Runs with rigid-ion Morse in LAMMPS 22 Jul 2025 are used to find the biaxial strain in the (001) plane at which the density of BaCaTi2O6 (P4/mmm) equals 4.98 g/cm³ within 0.01 g/cm³. Calculations are available only at the following settings: 0, +1.5, +3 and +4.5 %.

We start at +4.5 % and obtain 4.82 g/cm³. The value so far is too low. Since stretching a crystal usually lowers its density, the next run moves to +3 %, which gives 4.91 g/cm³. A straight line through the last two runs reaches the target at about +1.8 %. The nearest available setting is +1.5 %, which gives 4.98 g/cm³. The result is close enough to the target of 4.98 g/cm³, and the search stops here.